The question is at which biaxial strain in the (0001) plane the mean nearest-neighbour distance of GeSnSe4 (P-3m1) reaches 2.6702 Å, within 0.0020 Å. We answer it with PBE+D3(BJ) calculations in VASP. The set of possible runs is limited to -1, 0, +1 and +2 %.

So first we try 0 %. That gives 2.6585 Å.

The value so far is too low. We know that stretching a crystal usually moves its atoms apart, so the next setting should lie on the side that corrects this. That points to +1 %, which gives 2.6694 Å. This result is within the tolerance, which ends the search.